# Which of the films that contain nitrogen has the electron affinity we are after?

Using HSE06@PBE in GPAW 26.7.0, we look for a crystal with an electron affinity of 1.909 eV, within 0.090 eV, among 14 films that contain nitrogen. The candidates are calculated one by one. The atomic positions and cell shapes were relaxed with LDA first. We start from the band gap of each candidate, which earlier calculations provide. The values are collected below.

```json
[
  {"candidate": "Si15Sb2N18(0001)", "crystal structure": "–", "film": "7 Å, Sb at the surface", "band gap (eV)": 2.35},
  {"candidate": "Ge3N4(0001)", "crystal structure": "P6_3/m", "film": "7.7 Å", "band gap (eV)": 2.03},
  {"candidate": "BN(11-20)", "crystal structure": "wurtzite", "film": "5.1 Å", "band gap (eV)": 5.44},
  {"candidate": "Al2Ga3N5(110)", "crystal structure": "–", "film": "8 Å, Al at the surface", "band gap (eV)": 2.94},
  {"candidate": "Y2Ga5In3N10(11-20)", "crystal structure": "–", "film": "8 Å, Y at the surface", "band gap (eV)": 2.30},
  {"candidate": "ZnSiN2(11-20)", "crystal structure": "R3m", "film": "7.6 Å", "band gap (eV)": 2.57},
  {"candidate": "SrHfN2(11-20)", "crystal structure": "R-3m", "film": "4.9 Å", "band gap (eV)": 1.17},
  {"candidate": "B2PN(11-20)", "crystal structure": "R3m", "film": "8.6 Å", "band gap (eV)": 1.09},
  {"candidate": "GaAlN2(11-20)", "crystal structure": "P3m1", "film": "6.2 Å", "band gap (eV)": 3.60},
  {"candidate": "MgGeN2(100)", "crystal structure": "Pna2_1", "film": "13.7 Å", "band gap (eV)": 2.77},
  {"candidate": "LiSi2N3(110)", "crystal structure": "Cmc2_1", "film": "13.7 Å", "band gap (eV)": 5.09},
  {"candidate": "AlGaInN3(001)", "crystal structure": "P2_1", "film": "9.8 Å", "band gap (eV)": 2.91},
  {"candidate": "B3PN2(100)", "crystal structure": "Imm2", "film": "8.3 Å", "band gap (eV)": 2.72},
  {"candidate": "Si6SbN5O3(110)", "crystal structure": "–", "film": "14 Å, Sb at the surface", "band gap (eV)": 1.23}
]
```

For films that contain nitrogen, a larger band gap mostly goes with a smaller electron affinity, according to earlier results. This helps us decide which candidate to try. For B3PN2(100), our first candidate, the calculation gives 3.859 eV. The result is above the target. We therefore pick a crystal with a larger band gap, BN(11-20) (5.44 eV), and get 1.963 eV. That is close enough to the target of 1.909 eV, so the search ends with this crystal after two runs.